The aim is to find the biaxial strain in the (0001) plane at which the density of GaBP2 (P3m1) reaches 3.588 g/cm³, within 0.009 g/cm³. This is determined by a series of PBEsol+D3 calculations in GPAW. Calculations are available only at the following settings: 0, +1, +2 and +3 %.

The search begins at 0 %, where the result is 3.782 g/cm³. The result up to this point is too high. Given that stretching a crystal usually lowers its density, the setting +2 % is examined next. It gives 3.655 g/cm³. The last two results, joined by a straight line, point to about +3.1 %. Calculation at the nearest available setting, +3 %, returns 3.594 g/cm³. At +3 % the value of 3.594 g/cm³ meets the target, and the search concludes after three runs.